The aim is to find, among 12 crystals that contain zinc, one with a formation energy of −0.20 eV/atom (tolerance 0.05 eV/atom). Each candidate is calculated in turn with PBE in CP2K. For guidance, the known mean atomic mass of every candidate is listed below.

| candidate | mean atomic mass (u) |
|---|---|
| Sc4ZnPb (P-6m2) | 75.40 |
| ZnGeP2 (I-42d) | 49.99 |
| Zn3CdTe2SeS (Pmm2) | 84.35 |
| CaZnCdS3 (P3m1) | 52.34 |
| CaZr2ZnO6 (P4/mmm) | 38.39 |
| Zn5Te2SeS2 (Imm2) | 72.52 |
| LiZnAsO4 (I-4) | 30.18 |
| Ba2ZnS3 (P-6) | 72.70 |
| Mn2ZnCd3O6 (Cm) | 50.71 |
| Zn5CuO6 (P-4m2) | 40.54 |
| ZnCd2Pt (Pmm2) | 121.32 |
| ZnSnSbP (Pmm2) | 84.21 |

For crystals that contain zinc, previous results show a trend: higher mean atomic mass, mostly higher formation energy. The choice of candidates follows it. Ba2ZnS3 first: −1.42 eV/atom. Since the value is too low, a higher mean atomic mass is needed. ZnCd2Pt, with 121.32 u, gives −0.17 eV/atom. ZnCd2Pt is on target at −0.17 eV/atom. That took two runs.